Among 12 crystals of two elements, we look for an electronic permittivity of 5.19, allowing a tolerance of 0.20. The electronic permittivity is computed with PBE in Quantum ESPRESSO, one candidate at a time. The crystal structures had been relaxed with PBEsol before these calculations.

The minimum direct gap of each candidate is known from earlier calculations and is listed in the following table.

| candidate | minimum direct gap (eV) |
|---|---|
| BeO (wurtzite) | 7.674 |
| GaP (zinc blende) | 1.888 |
| SrF2 (fluorite) | 7.164 |
| ZnSe (wurtzite) | 1.381 |
| Si3N4 (I-43d) | 4.269 |
| HfO2 (P4_2/mnm) | 4.060 |
| La2O3 (P-3m1) | 3.986 |
| MgO (wurtzite) | 3.514 |
| BeF2 (fluorite) | 7.689 |
| BN (wurtzite) | 8.361 |
| PbBr2 (rutile) | 2.675 |
| AlN (zinc blende) | 4.113 |

For crystals of two elements, earlier results indicate that the electronic permittivity is mostly lower when the minimum direct gap is larger. The search makes use of this. We start with GaP, which gives 10.39. With the result above the target, we continue with BeF2, whose minimum direct gap is larger at 7.689 eV. It gives 2.54. Since the result is too low, the next candidate should have a smaller minimum direct gap. We choose Si3N4, with 4.269 eV, and obtain 4.67. A straight line through the last two results puts the target at a minimum direct gap of about 3.434 eV. Of the crystals left, MgO comes nearest, with 3.514 eV, and gives 3.02. The calculation for MgO does not follow the rule of thumb, since the result moves away from the target. Other factors besides the minimum direct gap matter, so we continue. Since the result is too low, the next candidate should have a smaller minimum direct gap. We choose PbBr2, with 2.675 eV, and obtain 5.05. With this result, the crystal sought has been found, after five runs in total.